**Searching over the share of S replaced by Se for a wanted mean nearest-neighbour distance in Cu2AuAsS4 (P-42m)**

At which share of S replaced by Se does the mean nearest-neighbour distance of Cu2AuAsS4 (P-42m) reach 2.331 Å, within 0.004 Å? Calculations with PBE+D4 in CP2K should answer this. The choice is limited to 0, 25, 50, 75 and 100 %. Settings in between can't be run.

The first run, at 100 %, gives 2.428 Å.

We started at the end of the range, and the result came out too high. That leaves settings on one side only. Next is 50 %, which gives 2.333 Å.

That is within the tolerance, so the search stops here.